**Finding the strain along [100] under uniaxial stress at which Rb4SnO4 (P-1) reaches a target mean nearest-neighbour distance**

The mean nearest-neighbour distance of Rb4SnO4 (P-1) depends on the strain along [100] under uniaxial stress. Using MACE-MPA-0 in MACE 0.3.16, we search for the setting that brings it to 2.3840 Å, within 0.0010 Å. Only the settings 0, +1, +2 and +3 % can be used in the calculations.

At +3 %, the calculation yields 2.3662 Å. An extreme setting was tried first. Its result falls short of the target, which leaves settings on one side only. Next: +1 %, with 2.3833 Å. With this value the target of 2.3840 Å is met within the tolerance, and the search is finished.